At which biaxial strain in the (010) plane does the density of states near the Fermi level of Fe2NiPt (Pmmm) reach 0.806 states/eV per atom, within 0.009 states/eV per atom? We answer this with PBEsol calculations in Quantum ESPRESSO 7.5. You can only run the calculation at the following settings: 0, +1.5, +3 and +4.5 %.

Starting at +1.5 %, we obtain 0.652 states/eV per atom. Too low so far. Since one run says nothing about the direction, we add a run at +3 %. It gives 0.721 states/eV per atom. Drawing a straight line through the last two results, we expect the target at about +4.8 %. We run at the closest available setting, +4.5 %, and get 0.808 states/eV per atom. This lies within the tolerance of the target, so no further runs are needed.